Finding the right biaxial strain in the (010) plane for a chosen density of states near the Fermi level in WMoSi2Ge2 (Cm)

Our target is a density of states near the Fermi level of 0.22 states/eV per atom for WMoSi2Ge2 (Cm), within 0.01 states/eV per atom, and the setting to vary is the biaxial strain in the (010) plane. Each run is a PBEsol calculation in GPAW. Any answer has to come from a short list, since runs are available at -1.2, 0, +1.2 and +2.4 % and nowhere in between.

A first calculation at 0 % comes out at 0.14 states/eV per atom.

The result lies below the target. To learn which way to move, we need a second point, so the next run is at +1.2 %. It comes out at 0.18 states/eV per atom.

A linear estimate from the last two runs points to roughly +2.4 %, so the next run is at +2.4 %, the nearest available, giving 0.22 states/eV per atom.

Close enough to the target of 0.22 states/eV per atom, that result ends the search.